Goal: find among 10 crystals that contain palladium a crystal whose Debye temperature is 308.5 K, within 6.0 K. Each candidate was calculated separately with LDA in the unnamed plane-wave code.

Each candidate's mean nearest-neighbour distance had been calculated earlier. These values are given below.

| candidate | structure | mean nearest-neighbour distance (Å) |
|---|---|---|
| Pd2AsP3 | P1 | 2.256 |
| PdPt3Se8 | R-3 | 2.513 |
| Na2PdC2 | P-3m1 | 1.920 |
| PdPt3Te8 | R-3 | 2.691 |
| NiCuPdSb | Pmmm | 2.627 |
| Pd2As3P | P1 | 2.335 |
| Cu3Au4PdSn4 | C2/m | 2.655 |
| CoNiPd2Ge4 | Pm | 2.371 |
| PdPt3Te5Se3 | R3 | 2.607 |
| Cr2Pd3Pt3 | Fmmm | 2.695 |

Earlier results for crystals that contain palladium showed that those with a larger mean nearest-neighbour distance mostly have a lower Debye temperature. This guided the choice of candidates. First calculated was CoNiPd2Ge4, with a Debye temperature of 363.7 K. This was too high, so a crystal with a larger mean nearest-neighbour distance came next: PdPt3Te5Se3, whose mean nearest-neighbour distance is 2.607 Å. It gave 222.1 K. Following a straight line through the last two points, we aimed for a mean nearest-neighbour distance of about 2.463 Å. The nearest remaining crystal, PdPt3Se8 at 2.513 Å, gave 247.5 K. The search was closed after three runs without finding a suitable crystal. To reach 308.5 K, the mean nearest-neighbour distance would have had to lie between 2.371 Å and 2.513 Å, going by the rule and the results obtained. The untried candidates all fell outside this range. The closest value recorded was 363.7 K, for CoNiPd2Ge4.